The target is a mean nearest-neighbour distance of 1.9933 Å for BaMgTe2O7 (Ama2), within 0.0008 Å. I varied the strain along [100] under uniaxial stress and calculated each setting with r2SCAN in VASP. Any run would have to use one of -3, -1.5, 0, +1.5 and +3 %.

Starting at 0 %, I got 1.9894 Å. Right now the value is too low. Since stretching a crystal usually moves its atoms apart, I moved to +1.5 %. The value there is 1.9935 Å. At +1.5 % I get 1.9935 Å, which is within tolerance. That ends the search after two runs.